Question: which of 10 crystals that contain magnesium has an effective electron mass of 0.27 mₑ, within 0.01 mₑ? Method: PBE+D3(BJ) in CP2K 2026.2, one candidate per run. PBE was used for the preceding structure relaxation. The table lists the minimum direct gap of each candidate, taken from earlier calculations.

| candidate | minimum direct gap (eV) |
|---|---|
| MgZn2Cd3O6 (Cm) | 0.371 |
| Mg3Zn2O5 (C2/m) | 3.026 |
| Li6MgO4 (P6_3mc) | 4.232 |
| BaSr2MgGe2O8 (P-3m1) | 3.662 |
| Mg3ZnO4 (Pmmm) | 3.149 |
| Mg4SiSnO8 (F-43m) | 3.169 |
| SrMg2As2 (P-3m1) | 1.439 |
| MgCdSn2O6 (R3) | 1.677 |
| MgZn2CdTe4 (Cm) | 1.055 |
| Mg6SeS5 (P3m1) | 2.656 |

Earlier data on crystals that contain magnesium link the minimum direct gap to the effective electron mass. A larger minimum direct gap there mostly means a larger effective electron mass. This directs the search.

The search starts with Mg6SeS5. The result is 0.25 mₑ. Too low. Mg3Zn2O5 is chosen next for its larger minimum direct gap of 3.026 eV. The result is 0.27 mₑ. That is close enough to 0.27 mₑ. This crystal is the one looked for.